# Among crystals of space group P4/mmm, one crystal with the wanted formation energy

The task is to find, among 14 crystals of space group P4/mmm, one whose formation energy equals −2.110 eV/atom to within 0.200 eV/atom. Candidates are calculated one after another with r2SCAN, using the unnamed plane-wave code.

The table below lists the candidates together with their mean nearest-neighbour distance, as obtained in earlier calculations.

```
candidate   mean nearest-neighbour distance (Å)
Ce3ZrO8                                    2.30
Hg3SnTe2S2                                 2.88
Ti2NbPbO6                                  2.08
InAuSn2                                    3.20
ZrHfO4                                     2.19
NbAu3                                      2.89
NaHg2SI                                    2.87
ZrHfSiGe                                   2.70
TiAlBi2O6                                  2.07
Al3Cu2Ru                                   2.56
KSrNb2O6                                   2.17
PtRhIr2                                    2.64
TiTaRu2                                    2.68
Al3NiRu2                                   2.54
```

Earlier results for crystals of space group P4/mmm show that those with a larger mean nearest-neighbour distance mostly also have a higher formation energy, and this guides the choice among the candidates. Calculated first, PtRhIr2 has a formation energy of 0.248 eV/atom. The last result lies above the target, which points to a crystal with a smaller mean nearest-neighbour distance. TiAlBi2O6, at 2.07 Å, produces −2.131 eV/atom. This crystal is therefore the one sought, and the search ends here.